# Search for the share of Ta replaced by Nb that yields a target band gap in Ta2O5 (Cm)

The share of Ta replaced by Nb required for the band gap of Ta2O5 (Cm) to reach 3.091 eV, within a tolerance of 0.020 eV, is located by a series of r2SCAN runs in the unnamed code. Only the settings 0, 16.7, 50, 83.3 and 100 % were accessible to the calculations.

The search is started at 100 %, where 2.981 eV is obtained. The value from the first run at an extreme setting was found to be too low, which left settings on one side only. 50 % was taken next and gave 3.143 eV. As the target falls between the values obtained at 50 % and 100 %, the setting 83.3 % is examined, giving 3.087 eV. The tolerance is therefore satisfied, and the search was completed after three runs.

The runs are summarized below in chronological order.

| share replaced (%) | band gap (eV) |
|---|---|
| 100 | 2.981 |
| 50 | 3.143 |
| 83.3 | 3.087 |